# Finding the biaxial strain in the (0001) plane that gives CdS (wurtzite) a chosen maximum zone-centre phonon frequency without LO shift

The question is which biaxial strain in the (0001) plane brings the maximum zone-centre phonon frequency without LO shift of CdS (wurtzite) to 291.7 cm⁻¹, within 0.5 cm⁻¹. Runs with PBE in VASP are used to find it. Runs could be carried out at -2.4, -1.6, -0.8 and 0 % and at no other setting.

A first calculation is made at 0 %. It yields 281.1 cm⁻¹. The first run was made at an extreme setting. Its result was too low. This left only the settings on one side as candidates. The next choice was −1.6 %, which gave 287.7 cm⁻¹.

The last two runs suggest, by a linear estimate, a setting of about −2.57 %. The closest available one is −2.4 %. It gives 291.4 cm⁻¹. With this result, the target of 291.7 cm⁻¹ is met within the tolerance. The search is complete.